Searching among crystals that contain cobalt for a target shear modulus

The task is to find, among 14 crystals that contain cobalt, a crystal with a shear modulus of 58 GPa, within 3 GPa. Candidates are calculated one after another with PET-OMat-S in UPET.

The table below lists the volume per atom of every candidate, taken from earlier calculations.

```
candidate      structure  volume per atom (Å³)
Ti3CoPt2Si2Ge       Amm2                 14.68
Co3AuSn4            P2/m                 18.61
YCoO3               Pnma                 10.49
Co2NiRu3            Cmmm                 12.25
Al4CoNi3           Im-3m                 11.94
Co2Ni2Pt            R-3m                 12.10
Co2SiGe3           Pn-3m                 14.55
Al5CoPt3Ru          Amm2                 13.84
In2CoNi2            P3m1                 16.03
LaYCo4Au4As4          Pm                 17.58
VCo6Ge6           P6/mmm                 12.90
AlCo2Ge2           P-3m1                 13.69
GaCoCuRu            P4mm                 12.60
Zn8Co5             I-43m                 12.79
```

The choice is guided by earlier results for crystals that contain cobalt, which show that those with a larger volume per atom mostly have a lower shear modulus.

Starting with Co2Ni2Pt, the shear modulus is found to be 101 GPa.

Too high. We move to a larger volume per atom and take In2CoNi2, whose volume per atom is 16.03 Å³. The result is 26 GPa.

According to a straight line through the last two points, the target lies at a volume per atom of about 14.35 Å³. The remaining candidate closest to this is Co2SiGe3 (14.55 Å³), giving 46 GPa.

From the last two results, a linear estimate places the target near a volume per atom of 13.66 Å³. AlCo2Ge2, with 13.69 Å³, is the nearest candidate left and gives 66 GPa.

A linear estimate from the last two results suggests a volume per atom of about 14.03 Å³. The closest remaining candidate is Al5CoPt3Ru, at 13.84 Å³, which yields 60 GPa.

Since this is within the tolerance, this crystal is the one that was looked for.